At which share of In replaced by Al does the lattice parameter c of Ga3InN4 (P3m1) come to 10.433 Å, within a tolerance of 0.020 Å? To answer this, a series of PET-OMat-S+D3(BJ) calculations was run in UPET 0.3.1. Calculations are available only at 0, 33.3, 66.7 and 100 %, so the answer can be given only in terms of these settings.

A first calculation at 0 % gives a value of 10.764 Å. The opening run used a setting at the limit of the range, and its value turned out to be too high. This left only one side of the range open, so the search moved on to 66.7 %, where the value was 10.419 Å. With this value inside the tolerance, the search is complete, having taken two runs in total. By interpolation between the runs, a value of exactly 10.433 Å corresponds to a setting of about 64.0 %.